### Finding a crystal with a chosen band gap among crystals with the wurtzite structure

This search covers 12 crystals with the wurtzite structure. The goal is a band gap of 0.81 eV, within 0.20 eV. Candidates are calculated one at a time with LDA in Quantum ESPRESSO. The atomic positions and cells had already been relaxed with PBE.

The table below lists the candidates with their known mean atomic mass.

| candidate | mean atomic mass (u) |
|---|---|
| CdTe | 120.0 |
| LiCl | 21.2 |
| WN | 98.9 |
| LiBr | 43.4 |
| GaN | 41.9 |
| CuBr | 71.7 |
| AlSb | 74.4 |
| BP | 20.9 |
| WAs | 129.4 |
| BAs | 42.9 |
| PtSi | 111.6 |
| LiI | 66.9 |

We know something about crystals with the wurtzite structure from earlier results. When their mean atomic mass rises, their band gap mostly falls. So a candidate with a higher mean atomic mass likely has a smaller band gap.

1. First comes BAs. The calculated band gap is 1.08 eV.
2. We are above the target. Next is LiBr, with a higher mean atomic mass of 43.4 u. Its result is 4.54 eV.
3. With LiBr, the result moved in the wrong direction. The rule of thumb failed here. Other factors besides the mean atomic mass must matter. The search goes on. We are above the target. Next is PtSi, with a higher mean atomic mass of 111.6 u. Its result is 0.00 eV.
4. A straight line through the last two results puts the target at a mean atomic mass of about 99.4 u. Of the remaining candidates, WN comes nearest, with 98.9 u. It gives 0.00 eV.
5. We are below the target. Next is AlSb, with a lower mean atomic mass of 74.4 u. Its result is 0.85 eV.

This is the crystal we were looking for. The search stops here.